Which share of Ge replaced by Si brings the entropy at 298 K of GeO2 (rutile) to 8.57 J/(K·mol of atoms), within 0.30 J/(K·mol of atoms)? Calculations with PET-OMAD-S, done in UPET 0.3.1, settle this. Runs are possible only at 0, 25, 50, 75 and 100 %.

At 0 %, the first run gives 14.23 J/(K·mol of atoms). Run 1 was at an end of the available range. The value was too high. The search continues on the one remaining side. Setting 25 % gives 12.79 J/(K·mol of atoms). A straight line through the last two runs reaches the target at about 98 %. The nearest available setting is 100 %. It gives 8.44 J/(K·mol of atoms). This matches 8.57 J/(K·mol of atoms) within the tolerance. The search stops after three runs.